Which of 14 crystals of space group Pmm2 has a transverse speed of sound of 1.30 km/s, within 0.10 km/s? I calculate the transverse speed of sound candidate by candidate with MACE-MPA-0 in MACE 0.3.16.

From earlier calculations I already have the mean nearest-neighbour distance for every candidate:

| candidate | mean nearest-neighbour distance (Å) |
|---|---|
| AlAg6Pb | 2.8933 |
| Al2GaBSb4 | 2.5583 |
| Si2Ge3Sn2C | 2.2446 |
| GaIn3Sb4 | 2.7761 |
| Ga4SbAs2P | 2.4560 |
| TiNbN2 | 2.1808 |
| TaMoN2 | 2.2031 |
| AlCuRh2 | 2.5869 |
| ZrTi2NbSi8 | 2.5287 |
| KLiTa2O6 | 2.0356 |
| GaB3SbAs3 | 2.1863 |
| CsRb5Au2Ge8 | 2.9409 |
| In4SbAsN2 | 2.3615 |
| FeCo2Pd3 | 2.5843 |

Guide for the search: among crystals of space group Pmm2, earlier results show that a larger mean nearest-neighbour distance mostly comes with a lower transverse speed of sound.

I begin with In4SbAsN2 and obtain a transverse speed of sound of 1.64 km/s. Too high. The next candidate has a larger mean nearest-neighbour distance: Ga4SbAs2P (2.4560 Å). The result is 2.56 km/s. The result for Ga4SbAs2P went against the expected direction, so the mean nearest-neighbour distance is not all that matters. I carry on with the search. With the result above the target, I go to a larger mean nearest-neighbour distance and calculate GaIn3Sb4 (2.7761 Å). It gives 1.89 km/s. The last value is too high. I continue with CsRb5Au2Ge8, whose mean nearest-neighbour distance of 2.9409 Å is larger, and get 1.39 km/s. With this crystal the target is met, and I end the search after four runs.